### Tuning the density of states near the Fermi level of Ti3Co7Mo3 (R3m) by biaxial strain in the (11-20) plane

To find the biaxial strain in the (11-20) plane that brings the density of states near the Fermi level of Ti3Co7Mo3 (R3m) to 1.395 states/eV per atom (within 0.004 states/eV per atom), a series of PBEsol calculations was run in the unnamed code. Runs are available only at -1.5, -0.75, 0, +0.75 and +1.5 %.

A first calculation at −0.75 % returns 1.333 states/eV per atom. That is too low, and one run does not show which way to go. A second run at 0 % gives 1.353 states/eV per atom.

The next setting comes from a straight line through the last two runs, which hits the target at roughly +1.57 %. Nearest available is +1.5 %, with 1.397 states/eV per atom. Since this is within tolerance, the search ends after three runs.